GaN5O14 (I-4): control of the band gap by variation of the pressure

The question addressed here is which pressure yields a band gap of 1.48 eV for GaN5O14 (I-4), within 0.02 eV. It is answered by rev-vdW-DF2 calculations in VASP 6.6.1. Runs are possible at 0, 1.5, 3 and 4.5 GPa only, and no other settings were considered.

A first run at 3 GPa gives 1.79 eV. The result exceeds the target. The direction of change cannot be inferred from one run alone, so a second run is made at 0 GPa. It gives 1.47 eV. This result meets the target within the tolerance. The search was accordingly concluded, two runs having been made in all.